We search 13 crystals of three elements for one whose band gap equals 1.64 eV within 0.30 eV. Each candidate requires a calculation with HSE06, carried out in VASP 6.6.1. All structures were first relaxed with r2SCAN, and the calculations were then performed on them. The table below lists the candidates together with their mean atomic mass, which is already known.

```
candidate,mean atomic mass (u)
LaCS (C2/m),60.99
ScInN2 (Amm2),46.95
HfTi5Si4 (P4/m),53.02
TiSn3O8 (P3m1),44.33
NaLi2As (Heusler),27.95
Ca4Cl5F3 (Pm),32.88
CsPbI3 (Pnma),144.16
ScInN2 (P-4m2),46.95
Zr3Ta5Si8 (Pm),87.69
Si2GeO6 (C2),24.98
Ga2SbAs (Pmn2_1),84.03
RbNiCl3 (P6_3/mmc),50.10
Cu3BiO4 (I-42m),57.95
```

The choice is guided by earlier results for crystals of three elements, which show that those with a higher mean atomic mass mostly have a smaller band gap.

1. Starting with HfTi5Si4, the band gap is found to be 0.00 eV.
2. The value is below the target, which points to a lower mean atomic mass. Accordingly, NaLi2As (mean atomic mass 27.95 u) is calculated and gives 1.76 eV.

The result falls within the tolerance, and the search among the crystals stops here after two runs.